The question was which of 15 crystals that contain chlorine comes to a band gap of 0.601 eV, within 0.050 eV. I calculated the band gap one candidate at a time with PW91 in PySCF 2.15.1. The geometries come from an earlier relaxation with PBE, not from these calculations. Below is a table of the candidates with their mean atomic mass, known in advance.

| candidate | structure | mean atomic mass (u) |
|---|---|---|
| Cs2AgSbCl6 | Fm-3m | 71 |
| Rb2BrCl | P4/mmm | 72 |
| Cs2PtI3Cl3 | R3m | 105 |
| Cs2RhI3Cl3 | R3m | 95 |
| Cs2SnI3Cl3 | R3m | 97 |
| Cd2AsCl | P3m1 | 84 |
| Cs2IrI3Cl3 | R3m | 105 |
| CsKAgSbCl6 | F-43m | 61 |
| Cd4BiAsCl2 | P3m1 | 101 |
| Ag4Au2BrCl5 | P3m1 | 90 |
| Cd2BiCl | P-6m2 | 117 |
| Cs2Sn2Br3Cl3 | Pmmm | 85 |
| Cs2Sn2Br3Cl3 | P4mm | 85 |
| K2AgSbCl6 | Fm-3m | 52 |
| K2ReBr3Cl3 | R3m | 68 |

The choice was guided by earlier results for crystals that contain chlorine, where those with a higher mean atomic mass mostly have a smaller band gap.

I started with Cs2RhI3Cl3, whose band gap came out at 0.000 eV.

The value fell short, so I went on to Cs2Sn2Br3Cl3 (Pmmm), whose mean atomic mass of 85 u is lower. It came out at 0.571 eV.

That matches 0.601 eV, so this crystal is the one the search was after.